We ask at which biaxial strain in the (001) plane the density of Si (diamond) reaches 2.397 g/cm³, within 0.005 g/cm³, and answer with LDA calculations in GPAW 26.7.0. Runs are available at -1.2, 0, +1.2 and +2.4 % and at no other setting.

The first run, at 0 %, gives 2.361 g/cm³. With the value too low, the study turns to the side that the physics favours, because stretching a crystal usually lowers its density. It runs -1.2 % and obtains 2.396 g/cm³. This falls inside the tolerance, and no further run is needed.